### Which strain along [001] under uniaxial stress gives the wanted band gap for AlInP2 (P-4m2)

This search looks for the strain along [001] under uniaxial stress that gives AlInP2 (P-4m2) a band gap of 2.14 eV. The tolerance is 0.01 eV. Each run uses HSE06@PBE in GPAW 26.7.0. All structures had first been relaxed with PBEsol. Only 0, +1, +2 and +3 % can be used. Other settings are not available for runs.

A first calculation at 0 % gives 2.26 eV. Run one sat at the edge of the available settings. It came out too high. The remaining candidates all lie on one side. Next is +1 %. Its value is 2.22 eV. The last two runs define a straight line. It meets the target near +3.0 %. The run is made at +3 %, the nearest setting, and gives 2.14 eV. This is within the tolerance. The search ends.